### The shear strain between [11-20] and [1-100] at which Mn2TeSe (R-3m) reaches a set mean nearest-neighbour distance

The target is a mean nearest-neighbour distance of 2.718 Å for Mn2TeSe (R-3m), with a tolerance of 0.002 Å. The setting varied is the shear strain between [11-20] and [1-100]. Each run uses PET-OMat-S in UPET 0.3.1. Calculations are available only at 0, +1.2, +2.4 and +3.6 %.

A first calculation at +1.2 % yields 2.738 Å. The result is too high. A single run cannot show the direction. The next run is at +2.4 %, and it gives 2.728 Å.

A linear estimate from the last two runs puts the target near +3.6 %. The closest setting that can be used is +3.6 %. The run there gives 2.718 Å. This value is close enough to the target. The search is complete.